Elastic constant C11 of SnAs (rock salt) as a function of pressure

We search for the pressure that brings the elastic constant C11 of SnAs (rock salt) to 193.44 GPa within 2.00 GPa, using PBEsol in VASP 6.6.1. The available runs cover 0, 1, 2, 3 and 4 GPa and no settings in between.

The first run, at 0 GPa, gives 162.84 GPa. Because the first run sits at an end of the range and falls short, the search continues on the one remaining side. Setting 2 GPa follows and yields 182.82 GPa. A straight line through the last two runs reaches the target at about 3.1 GPa. The nearest available setting is 3 GPa, which gives 192.57 GPa. That result meets the tolerance, and the search ends after three runs.